**Crystals that contain silver: search for a given density**

We searched 13 crystals that contain silver for one with a density of 4.86 g/cm³ (within 0.30 g/cm³). Candidates were calculated one after another with PBEsol in VASP 6.6.1.

The table below gives the known mean atomic mass of each candidate.

| candidate | mean atomic mass (u) |
|---|---|
| CdAg2SiSe4 (I-42m) | 84.0 |
| CoAgRu (I4mm) | 89.3 |
| MgAg2GeTeS3 (Cc) | 67.1 |
| Ag5I2N (R-3m) | 100.9 |
| NaAgBrCl (R3m) | 61.6 |
| MgCdAg2 (Heusler) | 88.1 |
| CuAgBr2 (R-3m) | 82.8 |
| Ag2AuSb (P-6m2) | 133.6 |
| GaAgHg2Se2S2 (Fmm2) | 100.1 |
| CoAg (P3m1) | 83.4 |
| Ag2Au3Pt4Sn3 (P-3m1) | 161.9 |
| CuAgRu2 (P2/m) | 93.4 |
| Sc4Cu3AgO8 (R-3m) | 37.9 |

Earlier results had shown that, for crystals that contain silver, the mean atomic mass and density mostly rise together, a higher mean atomic mass going with a higher density. This informed the choice.

1. First calculated was GaAgHg2Se2S2, with a density of 6.70 g/cm³.
2. Since the result was too high, we chose CuAgBr2, with a lower mean atomic mass (82.8 u). Its result was 6.73 g/cm³.
3. CuAgBr2 did not follow the rule of thumb: its result lay further from the target. The mean atomic mass was not all that mattered, so we kept going. Since the result was too high, we chose MgAg2GeTeS3, with a lower mean atomic mass (67.1 u). Its result was 4.75 g/cm³.

It was within the tolerance, so this crystal was the one sought and the search stopped.